Density of HfTi4N5 (Immm) as a function of pressure

For HfTi4N5 (Immm), we look for the pressure at which the density equals 7.45 g/cm³ within a tolerance of 0.01 g/cm³. The answer is found by running PBE calculations in Quantum ESPRESSO 7.5 at several settings. Runs can be carried out at 0, 2, 4 and 8 GPa and at no other settings.

A first calculation at 0 GPa returns 7.25 g/cm³. The result up to here was too low. Given that pressure raises the density, the appropriate next setting was 2 GPa, and it gave 7.30 g/cm³. From a straight line through the previous two points, the target should lie at about 8.0 GPa. The run at 8 GPa, the closest setting available, returns 7.46 g/cm³. With this the search was complete, since the result is within the tolerance.